# Finding a target maximum zone-centre phonon frequency without LO shift among crystals with the zinc-blende structure

Which of 8 crystals with the zinc-blende structure has a maximum zone-centre phonon frequency without LO shift of 173.80 cm⁻¹, within 5.00 cm⁻¹? I calculated the maximum zone-centre phonon frequency without LO shift with revTPSS in VASP 6.6.1, one candidate at a time. Values of the mean nearest-neighbour distance from earlier calculations are available for all candidates. They are listed here.

| candidate | mean nearest-neighbour distance (Å) |
|---|---|
| SiGe | 2.4095 |
| GaAs | 2.4563 |
| AlSb | 2.6762 |
| InAs | 2.6500 |
| PtGe | 2.4074 |
| TiGe | 2.5066 |
| InSb | 2.8346 |
| GePb | 2.7593 |

I relied on a trend seen in earlier results for crystals with the zinc-blende structure: where the mean nearest-neighbour distance is larger, the maximum zone-centre phonon frequency without LO shift mostly falls.

The first candidate is InAs, and its maximum zone-centre phonon frequency without LO shift comes out as 204.66 cm⁻¹.

Too high, so I looked for a larger mean nearest-neighbour distance and took AlSb (2.6762 Å). The result is 311.08 cm⁻¹.

Here the result for AlSb went against the rule of thumb, away from the target. Since the mean nearest-neighbour distance does not settle it, the search continues. Since the result is too high, the next candidate has a larger mean nearest-neighbour distance. I chose InSb (2.8346 Å), which gives 170.89 cm⁻¹.

This crystal is the one I was looking for.